Among 12 crystals of space group P6_3/mmc, a shear modulus of 71.77 GPa, within 3.00 GPa, is sought. Each candidate is calculated in turn with PBE in VASP 6.6.1.

For each candidate, the formation energy from earlier calculations is:

\begin{tabular}{lr}
\hline
candidate & formation energy (eV/atom) \\
\hline
TiMoN2 & -0.95 \\
CdSe & -0.52 \\
Li3As & -0.72 \\
K3P & -0.22 \\
ScN & -1.82 \\
NaCuAs & -0.22 \\
Li3P & -0.72 \\
TiAs & -0.92 \\
NaHgSb & -0.22 \\
Li3Bi & -0.54 \\
Li3Sb & -0.64 \\
Na3P & -0.35 \\
\hline
\end{tabular}

Among crystals of space group P6_3/mmc, those with a higher formation energy have mostly had a lower shear modulus in earlier results, and the search uses this.

The search starts with TiMoN2, which gives 205.91 GPa. This is too high, so the next candidate has a higher formation energy: K3P, with -0.22 eV/atom. It gives 6.06 GPa. Following a linear estimate, the target should lie at a formation energy of about -0.46 eV/atom. No remaining crystal is closer to this than CdSe, at -0.52 eV/atom. Its result is 13.98 GPa. The value falls short of the target, so the next candidate has a lower formation energy. Li3As, at -0.72 eV/atom, gives 30.17 GPa. The value lies below the target, so TiAs is chosen for its lower formation energy, -0.92 eV/atom. It yields 71.79 GPa. The result is within the tolerance. This crystal is the one sought, found after five runs.